TaNb3AsP3 (Cm) and pressure: a step-by-step search for a wanted volume per atom

Our question is at what pressure the volume per atom of TaNb3AsP3 (Cm) reaches 16.115 Å³, allowing a tolerance of 0.070 Å³. To answer it, we run calculations with PET-OMat-S in UPET. Only 0, 5, 10, 15 and 20 GPa are available as settings for the runs, and any answer must be chosen from among them.

The first run is made at 0 GPa and gives a value of 16.532 Å³.

Since the result so far is too high and since pressure lowers the volume per atom, the sensible next step is 5 GPa. Running it gives 16.101 Å³. That result is close enough to the target, 16.115 Å³, and the search ends after two runs.